Searching crystals of space group P4/nmm that contain phosphorus for a target bulk modulus

Among 11 crystals of space group P4/nmm that contain phosphorus, one with a bulk modulus of 168.07 GPa is sought. The tolerance is 7.00 GPa. Candidates are calculated one after the other with PET-OMat-S in UPET 0.3.1.

The table below shows the mean nearest-neighbour distance for each candidate. These values come from earlier calculations.

```
candidate  mean nearest-neighbour distance (Å)
MnCrP                                   2.3067
MnFeP                                   2.2495
WPO5                                    1.6579
HfMnP                                   2.4799
TaMnP                                   2.4277
LiZrSiP                                 2.5636
NaSrP                                   2.8233
SmCoPF                                  2.3575
KMgP                                    2.9051
NbSiP                                   2.5644
LiMgP                                   2.5443
```

Among crystals of space group P4/nmm that contain phosphorus, a larger mean nearest-neighbour distance mostly goes with a lower bulk modulus. Earlier results show this. The choice of candidate follows from it.

The search starts with SmCoPF. The result is 127.70 GPa. That is too low. The next candidate has a smaller mean nearest-neighbour distance. It is MnFeP, with a mean nearest-neighbour distance of 2.2495 Å. It gives 156.67 GPa. The result is below the target. So a crystal with a smaller mean nearest-neighbour distance comes next: WPO5, at 1.6579 Å. It yields 167.60 GPa. That is the crystal looked for. No further candidates are needed.